**Locating the biaxial strain in its plane that yields a desired band gap for HgSbSeS2 (single layer)**

We determine the biaxial strain in its plane at which HgSbSeS2 (single layer) attains a band gap of 0.874 eV to within 0.007 eV, using PBEsol in CP2K 2026.2. Only the settings 0, +0.8, +1.6 and +3.2 % are admissible for the calculations.

A first calculation at 0 % returns 0.856 eV. The opening run at the edge of the range produced a value that is too low. With one side excluded, the search continues at +1.6 %, which yields 0.905 eV. Drawing a straight line through the last two results points to about +0.59 %. The run at +0.8 %, closest to this, gives 0.877 eV. The search is complete after three runs, since this value matches the target within the tolerance.